This section searches 9 films that contain barium for one with an ionisation energy of 6.314 eV. A deviation of 0.100 eV is allowed. Each candidate is calculated separately with HSE06@PBE in GPAW. Before these calculations, all structures were relaxed with PBEsol. Earlier calculations provide the band gap of all candidates. These values are listed below.

```
candidate        crystal structure                     film  band gap (eV)
BaSnPbO4(001)                    –  13 Å, Pb at the surface            3.7
BaSn2PbS4(010)                   –  12 Å, Pb at the surface            2.4
BaCl2(10-10)                 P-62m                   20.8 Å            5.9
BaLaHfBiO6(001)                  –   9 Å, Bi at the surface            4.2
Ba2YNbO6(110)                Fm-3m                   11.9 Å            4.0
Ba2LaTaO6(010)                C2/m                    6.1 Å            3.7
BaNaBi(10-10)                P-62m                   22.3 Å            0.8
Ba2CaF6(11-20)               P-3m1                    8.5 Å            7.5
Ba2ZrO4(001)                I4/mmm                    6.7 Å            4.0
```

The choice of candidate follows earlier results. For films that contain barium, the band gap and the ionisation energy mostly rise together. First, BaCl2(10-10) is calculated. The result is 7.808 eV. Since the value is too high, the search moves to a smaller band gap. The next candidate is Ba2YNbO6(110), with 4.0 eV. It gives 6.387 eV. The result lies within the tolerance. This crystal is the answer, found after two runs.